Looking through crystals of space group P3m1 that contain sulfur for a given effective electron mass

The question is which of 8 crystals of space group P3m1 that contain sulfur has an effective electron mass of 0.7 mₑ, within 0.1 mₑ. I calculated the effective electron mass for one candidate at a time, with LDA in GPAW 26.7.0 with local orbitals. I took structures that had already been relaxed with rev-vdW-DF2. Here is the band gap of each candidate, taken from earlier calculations.

| candidate | band gap (eV) |
|---|---|
| GeBiSb3S7 | 0.345 |
| ZrSn2SeS5 | 0.523 |
| SnPbSeS | 0.636 |
| InGe2BiS5 | 0.677 |
| HfSn2SeS5 | 0.546 |
| PtSn2SeS5 | 0.383 |
| ScGe2BiS5 | 0.815 |
| W4Se7S | 0.800 |

The choice was guided by earlier results for crystals of space group P3m1 that contain sulfur. In those, a larger band gap mostly came with a larger effective electron mass. The first candidate is GeBiSb3S7. Its effective electron mass comes out as 0.2 mₑ. The value is too low. Next came ScGe2BiS5, with a larger band gap of 0.815 eV. That gives 0.7 mₑ. That matches the target of 0.7 mₑ. The search ends with this crystal, after two runs.